We searched for the biaxial strain in the (0001) plane that brought the strain normal to the plane of Na2TiMoO6 (R3) to 2.19 %, within 0.20 %, using PBEsol calculations performed with VASP 6.6.1. The grid of settings comprised -3, -1.5, +1.5 and +3 % only.

The initial setting was +1.5 %, giving −0.84 %. The result was too low. It is known that a crystal that is stretched in a plane usually gets thinner across it. The search therefore moved to −3 %, and this run gave 2.19 %. This agreed with the target of 2.19 % within the tolerance, and no more runs were needed after two runs.